This page tracks a search: what thickness of a film with (111) faces brings the electron affinity of Na2S (antifluorite) to 1.565 eV, to within 0.005 eV? The calculations use PBE in Quantum ESPRESSO. All structures come from a prior relaxation with r2SCAN. We can run the calculations only at 3.8, 7.5, 11.3 and 15.1 Å.

We start at 3.8 Å and get 1.658 eV. We begin at the edge of the range and get a value that is too high. This leaves one direction open, so we continue with 7.5 Å and obtain 1.606 eV. The direction is right but the step falls short. A run at 11.3 Å gives 1.581 eV. Since the last step helps but is too small, we go on to 15.1 Å and obtain 1.567 eV. With this result inside the tolerance, the search is complete.

All runs from this page appear in the following table in the order in which they were made.

\begin{tabular}{lr}
\hline
thickness (Å) & electron affinity (eV) \\
\hline
3.8 & 1.658 \\
7.5 & 1.606 \\
11.3 & 1.581 \\
15.1 & 1.567 \\
\hline
\end{tabular}